Band gap among films that contain bismuth

Here the candidates are 13 films that contain bismuth, and the target is a band gap of 2.778 eV within 0.090 eV. We compute it with r2SCAN in the unnamed plane-wave code for one crystal at a time. Before starting, it helps to collect what earlier calculations tell us about the mean nearest-neighbour distance of each candidate:

| candidate | crystal structure | film | mean nearest-neighbour distance (Å) |
|---|---|---|---|
| Ga4CdBi4S(010) | R3m | 6.6 Å | 2.630 |
| GaBiO3(001) | Pcca | 9.9 Å | 1.890 |
| Na3Bi(110) | Fm-3m | 8.1 Å | 3.155 |
| Th2Pb3Bi3(111) | – | 11 Å, Bi at the surface | 3.324 |
| NaBiO3(11-20) | R-3 | 8.4 Å | 2.109 |
| AlInBiAs(11-20) | R3m | 6.7 Å | 2.567 |
| NiBi(11-20) | NiAs type | 10.3 Å | 2.607 |
| La2BiTe(001) | I4_1/amd | 9.7 Å | 3.214 |
| LaBiO4(001) | C2/c | 4.1 Å | 2.147 |
| BiVO4(100) | I4_1/amd | 11.0 Å | 1.806 |
| NaBiS2(11-20) | R-3m | 8.1 Å | 2.619 |
| Sr2Ca2BiSbO(100) | I4mm | 11.9 Å | 2.744 |
| Sc2BiP(11-20) | P6_3/mmc | 9.4 Å | 2.675 |

Among films that contain bismuth, a larger mean nearest-neighbour distance has so far mostly gone with a smaller band gap. This guides the choice of the next candidate. We start with LaBiO4(001) and obtain 1.609 eV. With the value too low, the next choice is BiVO4(100), which has a smaller mean nearest-neighbour distance of 1.806 Å and gives 2.785 eV. That makes it the crystal we set out to find.